To find the share of Ru replaced by Co that brings the lattice parameter c of NiRu2 (P-3m1) to 6.3606 Å within 0.0050 Å, runs with PET-OMat-S in UPET are made at several settings. Runs could be performed at 0, 5.56, 12.5 and 25 % and at no other settings.

The search begins at 25 %, which gives 6.2798 Å. With the first run placed at the extreme end of the range and its result too low, the search could only move in one direction. 5.56 % was therefore tried next, giving 6.3576 Å. The result falls within the tolerance, which concluded the search.